At which pressure does the lattice parameter a of WO3 (P6/mmm) come to 7.45 Å, within 0.01 Å? I answered this with calculations using MACE-MPA-0 in MACE 0.3.16. Only 0, 1.5, 3 and 6 GPa can be used as settings.

Starting at 0 GPa, I obtain 7.51 Å. I found the value to be too high. As pressure usually shortens the lattice parameters, the next setting to try was 1.5 GPa, and it gave 7.48 Å. A straight line through the last two runs reaches the target at about 3.0 GPa. The nearest available setting is 3 GPa, which gives 7.46 Å. That is close enough to the target of 7.45 Å, and no further runs were needed.